**A search among crystals of space group Cm for a crystal with a given minimum direct gap**

Aim of this experiment: find, among 8 crystals of space group Cm, one with a minimum direct gap of 2.17 eV (tolerance 0.10 eV). Method: PW91 in GPAW, one candidate after the other. Structural relaxation was done beforehand, with PBEsol.

For every candidate, the mean atomic mass is known beforehand. It is given in the following table.

```
candidate    mean atomic mass (u)
Hg3PbTe2Se2                 152.8
Al3InCd2O8                   39.2
HfW2SnN4O4                   65.4
Sc3AlO6                      25.8
ZrHfO4                       55.6
Ga2SiGeO7                    32.0
CaGaTlN2                     68.4
Mg3PbTe2Se2                  86.7
```

For crystals of space group Cm, earlier results indicate that the minimum direct gap is mostly smaller when the mean atomic mass is higher. The next candidate is chosen with this in mind. For Hg3PbTe2Se2, the first candidate, the minimum direct gap is 0.48 eV. That is too low, so a crystal with a lower mean atomic mass is next: Mg3PbTe2Se2, with a mean atomic mass of 86.7 u. It gives 2.13 eV. That meets the target of 2.17 eV, so the search stops with this crystal.